I wanted the pressure at which TaCr2WP4 (Amm2) has a lattice parameter b of 6.267 Å, to within 0.002 Å. To find it, I ran rev-vdW-DF2 in CP2K 2026.2. The only settings available for runs are 0, 3, 6 and 9 GPa.

The first run, at 3 GPa, gives 6.283 Å.
The result so far is too high. Since pressure usually shortens the lattice parameters, I moved to 9 GPa, which gives 6.254 Å.
The linear estimate from the last two points is about 6.3 GPa. I ran the closest available setting, 6 GPa, and got 6.268 Å.
6 GPa gives 6.268 Å, close enough to 6.267 Å. Done after three runs.